**The minimum direct gap of crystals of three elements: looking for a match**

One at a time, 13 crystals of three elements are examined with PBEsol in GPAW 26.7.0 to find a crystal whose minimum direct gap comes to 2.49 eV, within 0.09 eV.

The table below gives the known mean atomic mass of every candidate.

\begin{tabular}{lrr}
\hline
candidate & structure & mean atomic mass (u) \\
\hline
GaSnCl5 & Immm & 52.2 \\
TiGeO3 & cubic perovskite & 33.7 \\
BNO4 & I-4 & 14.8 \\
Ru4Si3Ge & R3 & 70.1 \\
ZrNiGe & half-Heusler & 74.2 \\
Ga2GeTe & I-42d & 84.9 \\
Ca2TeSe & P4/mmm & 71.7 \\
MgHgSe2 & P-4m2 & 95.7 \\
Zr3SiO8 & C2/m & 35.8 \\
Ti2N2O & Cmc2\_1 & 27.9 \\
CaAu2O4 & I4\_1/a & 71.1 \\
Ti3Zn2O8 & R-3m & 31.0 \\
Hf3TiO8 & Immm & 59.3 \\
\hline
\end{tabular}

Among crystals of three elements, previous calculations indicate that a higher mean atomic mass usually goes with a smaller minimum direct gap. This trend informs which candidate to examine next.

The first calculation, for MgHgSe2, yields 0.62 eV. The result falls short of the target, and the search turns to a lower mean atomic mass. The choice is Ru4Si3Ge, at 70.1 u, which yields 0.28 eV. Despite its mean atomic mass, Ru4Si3Ge leaves the value further from the target than before. The guide is imperfect, and the search goes on from here. Since the value is too low, the next candidate should have a lower mean atomic mass. Zr3SiO8, with 35.8 u, gives 2.48 eV. This crystal is therefore the one sought, and the search ends here.